The aim is a band gap of 5.547 eV for SiO2 (P6_222), within 0.008 eV, and the setting to vary is the biaxial strain in the (10-10) plane. Each run is a PBE+D3(BJ) calculation in VASP 6.6.1. I can only run the calculation at -0.75, 0, +0.75 and +1.5 %, so I will restrict the search to these settings.

I begin at +1.5 %, which gives 5.480 eV.

My first run used a setting at one end of the range, and the value came out too low. That leaves settings on one side only, so I try 0 % next, which gives 5.599 eV.

A straight line through the last two runs reaches the target at about +0.66 %. The nearest setting available is +0.75 %, which gives 5.548 eV.

This is near enough to 5.547 eV, and the search is finished.